The volume per atom of Ta7Fe6 (R-3m) should come to 14.74 Å³, within 0.02 Å³. I search over the biaxial strain in the (0001) plane, with EAM in LAMMPS 22 Jul 2025. The available settings are -0.8, 0, +0.8 and +1.6 %, and nothing in between.

First run, at 0 %: 14.45 Å³. Current result: too low. Because stretching a crystal usually gives it more volume, the next setting is +1.6 %. It gives 14.75 Å³.

That meets the target of 14.74 Å³, and I end the search. By interpolation, I estimate 14.74 Å³ at about +1.547 %.